Among 12 crystals that contain antimony, which one has a maximum zone-centre phonon frequency without LO shift of 723 cm⁻¹ to within 9 cm⁻¹? We calculate the maximum zone-centre phonon frequency without LO shift with PET-MAD-S 1.6 in UPET, taking one candidate at a time.

We begin from the mean nearest-neighbour distance of the candidates, taken from earlier calculations and given in the table that follows.

| candidate | structure | mean nearest-neighbour distance (Å) |
|---|---|---|
| AlInSbN | Cm | 2.1753 |
| GaIn4Sb2P3 | R3m | 2.5832 |
| Ba3Mg2Zr3Sb10 | Amm2 | 2.9917 |
| Ga2SbAsP2 | Imm2 | 2.4500 |
| MoSb | WC type | 2.7338 |
| Na3Sb | P6_3/mmc | 3.1117 |
| K6BiSb | P-6m2 | 3.5654 |
| La4Bi3Sb | Pm-3m | 3.3144 |
| PdPtPbSb | P3m1 | 2.7585 |
| AlGa2SbAs2 | I-4m2 | 2.5042 |
| AlGaInSb3 | Imm2 | 2.6988 |
| AlIn2Sb2P | I-4m2 | 2.6319 |

Earlier results for crystals that contain antimony show that those with a larger mean nearest-neighbour distance mostly have a lower maximum zone-centre phonon frequency without LO shift. We use this to guide the choice among the candidates.

For Ba3Mg2Zr3Sb10, the first candidate, the calculation yields 259 cm⁻¹. We are below the target, so a crystal with a smaller mean nearest-neighbour distance comes next. For AlInSbN, with 2.1753 Å, the value is 726 cm⁻¹. The result agrees with the target within the tolerance, so the search ends with this crystal.